We are looking among 9 crystals of space group R3m for one with a volume per atom of 23.4 Å³, to within 0.6 Å³. Each candidate is calculated separately with MACE-MPA-0 in MACE 0.3.16. The candidates and their known mean atomic mass are listed in the table below.

| candidate | mean atomic mass (u) |
|---|---|
| Ni3Sn2IN | 79.2 |
| GeSnTeSe | 99.5 |
| ZrSi3O8 | 25.3 |
| V2Mn3Ga2Co | 58.1 |
| Co2Ni3Cu2 | 60.1 |
| AlGa4P2N3 | 41.0 |
| AlIn6As3P4 | 76.0 |
| CdCoO2 | 50.8 |
| VSi2B | 29.5 |

To pick candidates we lean on earlier results for crystals of space group R3m: those with a higher mean atomic mass mostly have a larger volume per atom.

We begin with V2Mn3Ga2Co and obtain 12.3 Å³. Below target, so we go to GeSnTeSe, whose mean atomic mass is higher at 99.5 u. Result: 28.6 Å³. A straight line through the last two results puts the target at a mean atomic mass of about 86.3 u. Of the candidates left, Ni3Sn2IN comes nearest (79.2 u), and it gives 17.4 Å³. This search ended without a match. Going by the results so far and the rule that guided the search, the crystal we want should have a mean atomic mass between 79.2 u and 99.5 u, but none of the candidates we have not yet tried falls in that range. The closest we came was GeSnTeSe, at 28.6 Å³.